At what strain along [001] under uniaxial stress does MgZn4O5 (C2/m) reach a band gap of 1.42 eV, within 0.01 eV? Calculations with PBEsol in SIESTA 5.4.2 can answer that, as follows. Runs can be set up at 0, +0.75, +1.5 and +2.25 %, but not at any setting other than these.

The first run, at 0 %, gives 1.48 eV. At an end of the range, the first value was too high. There is nothing further out to try, so the search steps inward to +1.5 %, where the value is 1.43 eV. This result is close enough to 1.42 eV, and the search ends after two runs.